At which thickness of a hydrogen-capped film with (110) faces does the band gap of SiGe (zinc blende) come to 0.98 eV, within 0.05 eV? I settle this with r2SCAN calculations in VASP. The protocol allows runs at 4, 9.9, 15.9 and 21.8 Å and at no other settings.

The first run, at 9.9 Å, gives 1.32 eV.

With the value above the target and only one run done, I probe at 15.9 Å. The result is 1.10 eV.

I continue further in the same direction, to 21.8 Å. The result is 0.97 eV.

The result lies within the tolerance. I end the search after three runs.

The table below lists all runs described above, in the order in which I made them.

```
thickness (Å)  band gap (eV)
9.9                     1.32
15.9                    1.10
21.8                    0.97
```